Which of 13 point defects in crystals that contain aluminium has a change in volume per atom of -0.4 %, within 0.1 %? The change in volume per atom is calculated for one candidate at a time. The calculations use HSE12s in the unnamed code.

For each candidate, the distance to the site's neighbours has already been calculated. The values are collected below.

| candidate | crystal structure | defect | mean distance to neighbours (Å) |
|---|---|---|---|
| AlN | wurtzite | Ni-doped, cell of 72 atoms | 1.922 |
| TiAlCu2 | Heusler | Nb-doped, cell of 32 atoms | 2.654 |
| Sr3NbAl2O9 | P-3m1 | 11.1% La | 2.678 |
| AlRu | CsCl type | 6.25% Sb | 2.591 |
| Ti4AlRu5 | P4/mmm | 5% Hf | 2.842 |
| AlPd | CsCl type | Au-doped, cell of 32 atoms | 2.693 |
| Al3Cu2 | P-3m1 | Si-doped, cell of 30 atoms | 2.490 |
| Al3InBAs5 | R3m | Ga-doped, cell of 40 atoms | 2.416 |
| Nb2AlC | P6_3/mmc | 25% Cd | 3.099 |
| TaAlCo2 | Heusler | Ni-doped, cell of 32 atoms | 2.613 |
| Al2Pt | antifluorite | Ir-doped, cell of 24 atoms | 2.518 |
| AlCuPt2 | P4/mmm | Au-doped, cell of 32 atoms | 2.761 |
| NbAlRu2 | Heusler | Ge-doped, cell of 32 atoms | 2.644 |

Earlier results cover point defects in crystals that contain aluminium. In them, the change in volume per atom is mostly larger where the distance to the site's neighbours is larger. This helps decide which candidate to try. Ti4AlRu5 with 5% Hf is calculated first. The result is 0.8 %. That is too high. So the next crystal should have a smaller distance to the site's neighbours. The choice is Ir-doped Al2Pt, with a distance to the site's neighbours of 2.518 Å. It gives -0.3 %. The search ends here. This crystal is the one sought.